**Locating a required volume per atom among crystals of four elements**

Calculations with PET-OMat-S in UPET are used to find which of 11 crystals of four elements has a volume per atom of 13.414 Å³ to within 0.800 Å³, treating one candidate at a time. Values of mean atomic mass, already available for each candidate, are as follows.

```
candidate,structure,mean atomic mass (u)
ZnAlGaO4,R3m,32.3
Zn4Cu2AuPt,Pmmm,97.6
MgZnCd2Te4,I-42m,103.1
Si2GeSnO8,C2,31.3
MnCu3Se2S2,Cmm2,58.5
Ba2SrTi3O9,Cmm2,43.3
Ti3Al2Mo3C4,P-3m1,44.5
Cd8Te3Se4S,P3m1,101.9
GaInBN3,Imm2,39.6
ScTaRu2Si2,Pmn2_1,80.7
Hf5TaSi2C4,P-3m1,98.1
```

For crystals of four elements, the volume per atom is mostly larger where the mean atomic mass is higher, according to earlier results. This relation informs the selection. The first candidate is ZnAlGaO4, with a calculated volume per atom of 10.693 Å³. This is below the target, so a crystal with a higher mean atomic mass is taken next. The choice is Ba2SrTi3O9, whose mean atomic mass is 43.3 u, and it gives 13.120 Å³. With this result inside the tolerance, the search identifies this crystal as the one sought.